For WMoSe2S2 (single layer), what biaxial strain in its plane gives a mean nearest-neighbour distance of 2.4594 Å within 0.0010 Å? Calculations with PBE, done in GPAW, will tell us. Runs were not possible at arbitrary settings. We could use 0, +0.8, +1.6 and +3.2 % and no others.

A first run at 0 % returns 2.4542 Å.

The result so far is too low. Since stretching a crystal usually moves its atoms apart, the next setting should lie on the side that corrects this, so we ran +0.8 %, which gave 2.4592 Å. The value is within the tolerance, which completes the search after two runs.